**Searching crystals of three elements for a target band gap**

Below, 8 crystals of three elements are examined one at a time until one has a band gap within 0.03 eV of 0.87 eV. Each band gap is calculated with PBE in VASP. The structures used here are not relaxed with the same method. They were relaxed earlier with r2SCAN+D3(BJ).

The mean atomic mass of each candidate is already known and is listed below.

```
candidate,mean atomic mass (u)
InB5N6 (P3m1),21
NbBiC2 (P6_3mc),81
VBiC2 (P6_3mc),71
B5SbN6 (P3m1),22
ScB5N6 (P3m1),15
TaBiC2 (P6_3mc),103
ZrSeS (C2/m),67
Sn3Se4S2 (C2/m),82
```

For crystals of three elements, earlier results suggest that a higher mean atomic mass usually comes with a larger band gap, and the search follows this.

Starting with InB5N6, we obtain 0.00 eV.

The value lies below the target. The next candidate, Sn3Se4S2, has a higher mean atomic mass of 82 u and yields 0.87 eV.

This crystal is the one the search was for. It took two runs to find it.